# Which of the point defects in crystals that contain gallium has the wanted substitution energy

Among 13 point defects in crystals that contain gallium, which one has a substitution energy of 2.0 eV to within 0.1 eV? We calculate the substitution energy with rev-vdW-DF2 in VASP 6.6.1, taking one candidate at a time.

Earlier calculations provide the distance to the site's neighbours of every candidate. These values are collected in the following table.

| candidate | crystal structure | defect | mean distance to neighbours (Å) |
|---|---|---|---|
| GaGe2SbTe5 | P3m1 | Bi-doped, cell of 36 atoms | 3.15 |
| Ga3InSe4 | P3m1 | Te-doped, cell of 32 atoms | 2.66 |
| GaInSe2 | P3m1 | Br-doped, cell of 32 atoms | 2.82 |
| Ga2SeS | R3m | Cl-doped, cell of 32 atoms | 2.63 |
| GaInSeS | R3m | N-doped, cell of 32 atoms | 2.14 |
| GaSe | P-6m2 | W-doped, cell of 32 atoms | 2.44 |
| GaS | P6_3/mmc | P-doped, cell of 32 atoms | 2.31 |
| GaBP2 | R3m | Cd-doped, cell of 28 atoms | 2.42 |
| GaIn2SeS3 | P3m1 | Sb-doped, cell of 28 atoms | 2.78 |
| Ga2TeSe | R3m | Cl-doped, −1.2% biaxial strain in the (0001) plane, cell of 28 atoms | 2.62 |
| GaIn3Te2Se2 | P3m1 | Bi-doped, cell of 32 atoms | 2.93 |
| GaTe | P-6m2 | Br-doped, cell of 32 atoms | 2.74 |
| Ga3InS4 | P3m1 | P-doped, cell of 32 atoms | 2.33 |

For point defects in crystals that contain gallium, earlier results indicate that the substitution energy is mostly lower where the distance to the site's neighbours is larger. The choice of candidates follows this trend.

The search opens with Te-doped Ga3InSe4, which gives 0.5 eV. This is too low, so the next candidate should have a smaller distance to the site's neighbours. We take P-doped GaS, with a distance to the site's neighbours of 2.31 Å, and obtain 1.9 eV. Since the result falls within the tolerance, the search ends with this crystal.